The target was an elastic constant C44 of 38.77 GPa, within 3.00 GPa, and the candidates were 12 crystals that contain oxygen. I calculated them one at a time with SevenNet-l3i5 in SevenNet 0.13.0. Values of formation energy for all candidates were available from earlier calculations, as follows:

```
candidate          structure  formation energy (eV/atom)
CaRuSeO2              P4/mmm                     −1.1442
ScZrTaO6              P4_2nm                     −3.2132
Zr4TiO10                R-3m                     −3.1646
La2ZnSiO6             P4/mmm                     −2.7155
BaSrPb2O6             P4/mmm                     −1.6471
Li2NbPO6                  R3                     −2.1928
HgSiSnO                  R3m                     −0.1210
Y2ScAlO6               P-6m2                     −3.3735
HfPbO3      cubic perovskite                     −2.5471
Ba3TaPb2O9            P4/mmm                     −2.1728
Lu2AlGaO6                 R3                     −2.9728
SrTiO3      cubic perovskite                     −3.1439
```

In earlier results for crystals that contain oxygen, the elastic constant C44 was mostly lower when the formation energy was higher, which I used to pick the next candidate.

1. My first pick was ScZrTaO6, with a result of 83.26 GPa.
2. Too high, so I moved to a higher formation energy and tried Ba3TaPb2O9, whose formation energy is −2.1728 eV/atom. The result was 52.63 GPa.
3. Joining the last two results with a straight line gave about −1.7020 eV/atom for the formation energy needed. I picked BaSrPb2O6 (−1.6471 eV/atom), the nearest one left, and got 45.05 GPa.
4. A straight line through the last two results put the target at a formation energy of about −1.2116 eV/atom. Of the crystals left, CaRuSeO2 came nearest (−1.1442 eV/atom), and it gave 8.84 GPa.

After four runs, I stopped the search with nothing found. The target was 38.77 GPa. The results and the search rule put the wanted formation energy between −1.6471 eV/atom and −1.1442 eV/atom, and no candidate left untried had a formation energy there. The nearest we got was BaSrPb2O6, with 45.05 GPa.